The aim is to find the biaxial strain in the (11-20) plane at which the maximum zone-centre phonon frequency without LO shift of ScInN2 (R-3m) reaches 561 cm⁻¹, to within 2 cm⁻¹. The maximum zone-centre phonon frequency without LO shift is calculated with PBEsol in the unnamed code. Calculations are available only at the following settings: 0, +1, +2 and +3 %.

At 0 %, the first run yields 581 cm⁻¹. With the first value too high at an end of the available range, all remaining settings lie on one side of it. Next comes +2 %, at which the result is 560 cm⁻¹.

This value is acceptable, being within the tolerance, and the search concludes with two runs in all. By interpolation, the value would be exactly 561 cm⁻¹ at about +1.90 %.